The task is to find the biaxial strain in the (0001) plane at which Al2BP3 (P3m1) has a minimum direct gap of 2.25 eV, within 0.01 eV. Calculations with HSE06 in VASP provide the answer. Before these calculations, another method, PBEsol, relaxed the structures. Only the settings -2.4, -1.6, -0.8 and 0 % are available for runs.

The first run, at −2.4 %, gives 2.29 eV. The first value is too high, and the setting behind it already lies at the edge of the range. The remaining candidates all lie on one side, and −0.8 % comes next. It yields 2.15 eV. Drawing a straight line through the last two results puts the target near −1.94 %. The run at −1.6 %, the nearest setting, gives 2.22 eV. The target of 2.25 eV lies between the results for −2.4 % and −1.6 %, which are neighbours among the available settings. Neither result falls within the tolerance, so the search ends without a match. The closest is −1.6 % with 2.22 eV, and linear interpolation puts the target at about −1.94 %.